At what pressure is the maximum zone-centre phonon frequency without LO shift of GaAlSb2 (P-4m2) 340.66 cm⁻¹, to within 1.00 cm⁻¹? We find out with PBE calculations in GPAW 26.7.0. Runs are possible only at 0, 1, 2 and 4 GPa.

A run at 2 GPa opens the search with 329.37 cm⁻¹. The value is too low. To learn which way it moves, we run at 1 GPa as well and obtain 323.01 cm⁻¹.

A linear estimate places the target at about 3.8 GPa. Since 4 GPa is the nearest available setting, the next run uses it and gives 340.98 cm⁻¹. That is within the tolerance. The search ends after three runs.